**Finding a given mean nearest-neighbour distance among crystals that contain tin**

Which of 9 crystals that contain tin comes to a mean nearest-neighbour distance of 2.05 Å, give or take 0.04 Å? To find out, PET-MAD-S 1.6 calculations in UPET are run for one candidate at a time.

The mean atomic mass of every candidate is already known and is listed below.

| candidate | mean atomic mass (u) |
|---|---|
| Ge3Sn3P8 (P-6) | 58.70 |
| Si2Ge4SnPb (Pm) | 84.07 |
| CaSn3 (Cu3Au type) | 99.05 |
| Sn2Sb2Te5 (P1) | 124.33 |
| K2Sn2SbP (P3m1) | 78.06 |
| MgZnSiSnN4 (I-4) | 36.56 |
| Sn3Pb4Se2S5 (R3m) | 107.37 |
| Cd2GeSnO6 (R3) | 51.22 |
| Ba3Zr3Sn2C2 (P-4m2) | 94.71 |

The choice is guided by earlier results for crystals that contain tin, in which the mean atomic mass and the mean nearest-neighbour distance mostly rise together. The first candidate is Ba3Zr3Sn2C2, with a calculated mean nearest-neighbour distance of 2.64 Å. That is too high, so a crystal with a lower mean atomic mass is chosen next: Ge3Sn3P8, whose mean atomic mass is 58.70 u. It gives 2.37 Å. As the result is too high, the search moves to a lower mean atomic mass and takes MgZnSiSnN4 (36.56 u), which comes out at 1.88 Å. By a linear estimate from the last two results, the target corresponds to a mean atomic mass near 44.24 u. The closest remaining candidate is Cd2GeSnO6 (51.22 u), which yields 1.98 Å. After four runs, the closest result remains that of Cd2GeSnO6, at 1.98 Å. The search rule and the values obtained so far indicate that the wanted crystal has a mean atomic mass between 51.22 u and 58.70 u, and as no untried candidate lies in that range, the search ends without a match.